# Finding the biaxial strain in the (001) plane that gives Li6ZnO4 (P4_2/nmc) the wanted maximum zone-centre phonon frequency without LO shift

The goal is a maximum zone-centre phonon frequency without LO shift of 720.72 cm⁻¹ for Li6ZnO4 (P4_2/nmc), with a tolerance of 1.00 cm⁻¹, and the setting we vary is the biaxial strain in the (001) plane. Each run is a rigid-ion Morse calculation in LAMMPS. Runs exist for 0, +0.5, +1 and +1.5 %. Those are the only settings we can pick from.

We start at 0 % and get 736.20 cm⁻¹. So the opening run was at the edge of the range, and it gave too high a value. There is no room to go further out, which means every remaining candidate is on one side. We take +0.5 % next and get 730.21 cm⁻¹.

A linear estimate from the last two points puts the target near +1.29 %. So we go to +1.5 %, the closest available setting, and get 718.11 cm⁻¹. Since the target falls between what we got at +0.5 % and at +1.5 %, the next run is at +1 %, in between. That gives 724.10 cm⁻¹. The search ends without a match. Settings +1 % and +1.5 % are neighbours, and the target of 720.72 cm⁻¹ lies between their results, but neither result is within the tolerance. The closer of the two is +1.5 %, at 718.11 cm⁻¹. Drawing a straight line between the two results, the target would be reached at about +1.28 %.